Selecting one of the crystals that contain zinc by its effective electron mass

This experiment searches 8 crystals that contain zinc for an effective electron mass of 0.092 mₑ, allowing 0.010 mₑ either way. Each candidate is calculated separately with PBEsol+D3, using SIESTA 5.4.2. For each candidate, the table lists the minimum direct gap obtained in earlier calculations.

```
candidate            minimum direct gap (eV)
ZnCdSi2As4 (I-4)                        1.00
Zn2In2O5 (P6_3/mmc)                     0.85
MgZnO2 (P3m1)                           1.86
Zn5Te4Se (I-4)                          1.36
ZnPbI4 (P3m1)                           2.16
Ca2ZnCl2O2 (I4/mmm)                     3.31
Mg2Zn3O5 (R3m)                          1.47
ZnS (zinc blende)                       2.43
```

A guide for the search comes from earlier results for crystals that contain zinc. Within this group, a larger minimum direct gap mostly goes with a larger effective electron mass.

ZnPbI4 is calculated first, and its effective electron mass is 0.398 mₑ.

Since the value is too high, the next crystal should have a smaller minimum direct gap. The choice is ZnCdSi2As4, at 1.00 eV, and it yields 0.076 mₑ.

Since the value is too low, the next crystal should have a larger minimum direct gap. The choice is Zn5Te4Se, at 1.36 eV, and it yields 0.089 mₑ.

With this the search is complete. This crystal meets the target of 0.092 mₑ within the tolerance.